**Tuning the volume per atom of CdCu2 (P6_3/mmc) by share of Cu replaced by Ag**

At what share of Cu replaced by Ag would the volume per atom of CdCu2 (P6_3/mmc) reach 15.5 Å³, within 0.2 Å³? Calculations with PBE in GPAW 26.7.0 were used to find out. Only a fixed set of settings was available for the simulations: 0, 12.5, 50, 87.5 and 100 %.

A first calculation at 0 % yielded 15.0 Å³. Since the first run, at one end of the settings, had landed too low, the remaining candidates all lay on one side of it. The calculation at 50 % followed and returned 17.4 Å³. A straight line through the last two runs reached the target at about 10 %. The nearest available setting was 12.5 %, which gave 15.6 Å³. That was close enough to 15.5 Å³, and the search ended after three runs.

The following table gathers the runs described so far, from first to last.

| share replaced (%) | volume per atom (Å³) |
|---|---|
| 0 | 15.0 |
| 50 | 17.4 |
| 12.5 | 15.6 |